Question: at which biaxial strain in its plane does the band gap of ZrS2 (single layer) reach 1.29 eV, within 0.02 eV? Calculations with PBE in FLEUR MaX-R8.1 are used to find out. Runs can be done only at -2, -1, 0, +1 and +2 %.

First run at 0 %: 1.19 eV.

Since the value is too low and the trend is unknown, a test run follows at +1 %: 1.30 eV.

Target reached, and the search ends after two runs.

Exactly 1.29 eV lies at about +0.91 % by interpolation between runs.